On the strain along [010] under uniaxial stress required for a given volume per atom in Si4Ge3C (Amm2)

The question addressed here is what strain along [010] under uniaxial stress gives Si4Ge3C (Amm2) a volume per atom of 18.14 Å³, allowing a deviation of 0.02 Å³. It is answered by calculations with PBE+D3(BJ) in CP2K. The available settings are limited to -1.6, -0.8, 0, +0.8 and +1.6 %.

At 0 %, the initial calculation yields 18.29 Å³. The result up to this point is too high. Given that stretching a crystal usually gives it more volume, the setting -0.8 % is taken next, and it gives 18.21 Å³. A linear estimate from the last two results places the target near -1.50 %, so the next run is made at -1.6 %, yielding 18.13 Å³. The result is within the tolerance, so no further runs are needed. The search required three runs in total.